Question: which of 10 crystals of four elements has an elastic constant C44 of 13.7 GPa, within 2.0 GPa? The elastic constant C44 is calculated for one candidate at a time with r2SCAN in VASP.

Candidates and their mean nearest-neighbour distance from prior calculations:

```
candidate   structure  mean nearest-neighbour distance (Å)
KSn2AsBr2       P-6m2                                 3.10
Ga3SbAsP         P3m1                                 2.44
Cu2HgSiSe4      I-42m                                 2.38
CsMg4As2P      P4/mmm                                 2.78
TaPbAsO6         P312                                 1.94
BaCaNb2O6       Fm-3m                                 2.19
CaGe2PbO6       Fm-3m                                 2.06
LaAlPbO4         I4mm                                 2.10
LaNbSi2O8       I-4m2                                 1.74
SrTiGaIr        F-43m                                 2.86
```

Among crystals of four elements, those with a larger mean nearest-neighbour distance have mostly had a lower elastic constant C44 in earlier results. The choice follows this trend.

First candidate: Cu2HgSiSe4, with an elastic constant C44 of 34.6 GPa. The result is too high. The next candidate is Ga3SbAsP, with a larger mean nearest-neighbour distance of 2.44 Å. It gives 38.6 GPa. The result for Ga3SbAsP moved away from the target, against the rule of thumb. The mean nearest-neighbour distance is not all that counts. A larger mean nearest-neighbour distance should lower the result. Candidate CsMg4As2P (2.78 Å) gives 12.6 GPa. This crystal meets the target within tolerance, found after three runs. End of search.